Selecting from crystals of space group I4/mmm by their densities of states near the Fermi level

Calculations with HSE06, carried out in VASP 6.6.1 for one candidate after another, are used to find which of 8 crystals of space group I4/mmm has a density of states near the Fermi level of 0.40 states/eV per atom within 0.01 states/eV per atom. Geometries were taken from an earlier relaxation with r2SCAN.

The following table gives the mean atomic mass, known already, for all candidates.

```json
[
  {"candidate": "Ba2NbO4", "mean atomic mass (u)": 61.7},
  {"candidate": "Ta2Ag3", "mean atomic mass (u)": 137.1},
  {"candidate": "Nb3Au2", "mean atomic mass (u)": 134.5},
  {"candidate": "V2In", "mean atomic mass (u)": 72.2},
  {"candidate": "Ba2IrO4", "mean atomic mass (u)": 75.8},
  {"candidate": "Ta3NbRu4", "mean atomic mass (u)": 130.0},
  {"candidate": "NbSi2", "mean atomic mass (u)": 49.7},
  {"candidate": "ZrTi2N3", "mean atomic mass (u)": 38.2}
]
```

For crystals of space group I4/mmm, earlier results link a higher mean atomic mass to a higher density of states near the Fermi level in most cases. The choice of the next candidate follows this rule.

A first calculation, for Ta2Ag3, yields a density of states near the Fermi level of 0.49 states/eV per atom.

The result lies above the target. The next candidate therefore has a lower mean atomic mass, namely Ta3NbRu4 at 130.0 u, and gives 0.58 states/eV per atom.

With Ta3NbRu4, the result departs from the target rather than approaching it. This shows that the mean atomic mass is not all that matters, and the search continues. Being too high, the value points to a lower mean atomic mass. Accordingly, V2In (72.2 u) is calculated next, giving 0.40 states/eV per atom.

Here the target of 0.40 states/eV per atom is met, and the crystal in question has been found after three runs.